**Finding the strain along the line at right angles to a shortest lattice vector under uniaxial stress that gives ZrHf2Se4S2 (single layer) its wanted minimum direct gap**

The task: find the strain along the line at right angles to a shortest lattice vector under uniaxial stress that gives ZrHf2Se4S2 (single layer) a minimum direct gap of 1.22 eV, within 0.01 eV. We use PBEsol in the unnamed plane-wave code. The available runs use 0, +0.75, +1.5 and +2.25 %, and nothing lies in between.

The search begins at 0 %, which gives 1.35 eV. The search starts at the end of the available range, but the value there is too high. As a result, every remaining candidate lies on one side, and +0.75 % comes next. It yields 1.31 eV.

A straight line through the last two runs reaches the target at about +2.44 %. The nearest available setting is +2.25 %, and it gives 1.22 eV. This lies within the tolerance, so the search stops after three runs.

We now gather the runs described so far into one table, keeping the order in which they are carried out.

| strain (%) | minimum direct gap (eV) |
|---|---|
| 0 | 1.35 |
| 0.75 | 1.31 |
| 2.25 | 1.22 |